Target: strain normal to the plane of Mo2N (I4_1/amd) equal to -1.4 % ± 0.2 %, varying the biaxial strain in the (001) plane. Method: r2SCAN, run in VASP. The set of permitted settings is restricted to -2, -1, +1 and +2 %.

At -2 % the calculation yields 2.3 %. The current result is too high, and a crystal that is stretched in a plane usually gets thinner across it. The search therefore moves to +1 %. Result: -1.0 %. The change was in the correct direction but too small. Continuing to +2 % gives -2.0 %. Between the neighbouring settings +1 % and +2 % the result passes -1.4 %, yet both results lie outside the tolerance. The best available setting is +1 %, giving -1.0 %. A linear estimate puts the target at roughly +1.4 %.